The thickness of a film with (11-20) faces is sought at which the ionisation energy of Al3GaP2N2 (P3m1) reaches 5.86 eV, within 0.04 eV. This is answered by calculations with PBEsol in the unnamed code. Only the settings 3.5, 5.2, 7 and 8.7 Å are available for runs.

First, 7 Å is tried. It gives 5.35 eV. Too low a value is obtained. One run does not show the direction. A second run is therefore made at 8.7 Å, with 5.12 eV. The wrong way was taken. The search turns back, to 5.2 Å. There, 5.45 eV is found. The direction was right, but the step was too short. The next run is made at 3.5 Å. The result is 5.85 eV. The result is close enough to 5.86 eV, and the search is complete.